We look for the biaxial strain in the (0001) plane that brings the density of Al2O3 (R-3c) to 3.856 g/cm³, with a tolerance of 0.007 g/cm³. The calculations use SevenNet-0+D3(BJ) as implemented in SevenNet 0.13.0. Runs can be carried out at -0.8, 0, +0.8 and +1.6 % but not in between or beyond these settings.

A first calculation at 0 % yields 3.939 g/cm³.

It is well established that stretching a crystal usually lowers its density. With the current value too high, the sensible next choice is +0.8 %, and it yields 3.895 g/cm³.

A straight line through the last two runs reaches the target at about +1.51 %. The nearest available setting is +1.6 %, which gives 3.851 g/cm³.

With the result inside the tolerance around the target of 3.856 g/cm³, the search is complete.

The following table brings together each of the runs described above, kept in their original order.

```
strain (%),density (g/cm³)
0,3.939
0.8,3.895
1.6,3.851
```